**Finding the strain along [100] under uniaxial stress that gives SiS2 (I-42d) a chosen band gap**

The aim is to find the strain along [100] under uniaxial stress that brings the band gap of SiS2 (I-42d) to 2.720 eV, to within 0.010 eV. Calculations use PBEsol in the unnamed code. Only the settings -4.5, -3, -1.5 and 0 % are available for runs.

The first run, at -1.5 %, gives 2.815 eV. Too high so far. To find the right direction, a second run at -4.5 % is made, giving 2.643 eV. Drawing a straight line through the last two points puts the target near -3.2 %. We run the closest available setting, -3 %, and get 2.725 eV. That is close enough to the target of 2.720 eV, and the search stops here.